The aim was to identify, among 15 crystals of two elements, a crystal whose minimum direct gap equals 2.92 eV to within 0.10 eV. Calculations at the LDA level were run with PySCF 2.15.1 for one candidate at a time. All structures had been relaxed previously, using PBE+D3(BJ). For all candidates, the mean atomic mass was known beforehand. The values are given below.

```
candidate  structure  mean atomic mass (u)
AuI         P4_2/ncm                 161.9
ZrS2       CdI2 type                  51.8
BiI             C2/m                 167.9
NbF5            I4/m                  31.3
AsF5            I4/m                  28.3
SiS2          P2_1/c                  30.7
GeS2       CdI2 type                  45.6
CuCl        P4_2/ncm                  49.5
InTe        P6_3/mmc                 121.2
CdI2          P6_3mc                 122.1
SiS2           I-42d                  30.7
P2S3             P-1                  31.6
InSe        P6_3/mmc                  96.9
GeS2            Fdd2                  45.6
WSe2             R3m                 113.9
```

Since, for crystals of two elements, a higher mean atomic mass has mostly been accompanied by a smaller minimum direct gap in earlier results, candidates are chosen with this in view. BiI was calculated first, yielding a minimum direct gap of 0.55 eV. Since the last result was too low, a candidate with a lower mean atomic mass was taken. For CuCl (49.5 u), 2.05 eV was obtained. A result below the target was obtained, so AsF5 was selected, having a lower mean atomic mass of 28.3 u. The calculation gave 3.59 eV. A linear estimate from the last two results indicated a mean atomic mass of about 37.5 u. The nearest remaining candidate, P2S3 (31.6 u), yielded 1.76 eV. The value falls short of the target. Accordingly, SiS2 (P2_1/c), whose mean atomic mass is lower at 30.7 u, was calculated next and yielded 2.90 eV. This crystal is therefore the one that was sought, and the search is ended.